Tuning the density of states near the Fermi level of HfSi2 (Cmcm) through the thickness of a film with (001) faces

Target: a density of states near the Fermi level of 0.626 states/eV per atom for HfSi2 (Cmcm), within 0.020 states/eV per atom. The thickness of a film with (001) faces is varied in PBE runs with SIESTA 5.4.2. The geometries used here were relaxed with PBEsol beforehand. Runs are possible only at 3.6, 5.5, 7.3 and 9.1 Å.

The first run, at 7.3 Å, gives 0.354 states/eV per atom. This is below the target. With a single run the direction is unclear, so 3.6 Å is tried next: 0.622 states/eV per atom. The result is within tolerance, which ends the search after two runs.